Among 11 films that contain selenium, the one with a surface energy of 0.540 J/m² is to be found, to within 0.020 J/m². The candidates are calculated one at a time in UPET with PET-MAD-S 1.6.

The mean nearest-neighbour distance of each candidate is known from earlier calculations and is listed in the following table.

```
candidate          crystal structure    film  mean nearest-neighbour distance (Å)
BeSe(110)                zinc blende   7.3 Å                                 2.18
NbPSe(100)                      Immm   3.4 Å                                 2.40
MgPbSeS(11-20)                   R3m   6.1 Å                                 2.57
Cd4Te3Se(11-20)                  R3m   9.2 Å                                 2.73
InSe(010)                       Pnnm  16.7 Å                                 2.68
Pb2SeS(11-20)                   R-3m   8.6 Å                                 2.77
InAgSe2(110)                   I-42d  10.7 Å                                 2.58
Zn2TeSe(11-20)                  P3m1   8.3 Å                                 2.46
Cd2HgTe2Se(11-20)               P3m1   9.0 Å                                 2.70
Zn2CdTe2Se(11-20)               P3m1   8.5 Å                                 2.55
Sn2PbSe3(11-20)                P-3m1   8.5 Å                                 2.78
```

In earlier results for films that contain selenium, crystals with a larger mean nearest-neighbour distance mostly showed a lower surface energy. Candidates are therefore picked with this trend in mind.

The search is started with Zn2TeSe(11-20). Its surface energy comes out as 0.295 J/m².

This result is too low, so a crystal with a smaller mean nearest-neighbour distance is chosen next: BeSe(110), whose mean nearest-neighbour distance is 2.18 Å. It gives 0.548 J/m².

This crystal is therefore the one that was looked for, and the search is complete.